Finding the biaxial strain in the (001) plane at which Al2O3 (Pna2_1) reaches a target strain normal to the plane

Calculations with r2SCAN in the unnamed plane-wave code were used to determine the biaxial strain in the (001) plane at which Al2O3 (Pna2_1) attains a strain normal to the plane of 1.3 %, within 0.1 %. Within this study, runs can be made at -2, -1, +1 and +2 % and at no other setting.

A first calculation at +1 % results in -0.7 %.
At this stage the result was too low. It is known that a crystal that is stretched in a plane usually gets thinner across it, so -2 % was chosen next, giving 1.4 %.
Since this result is within the tolerance, no further runs were needed. In total, the search took two runs.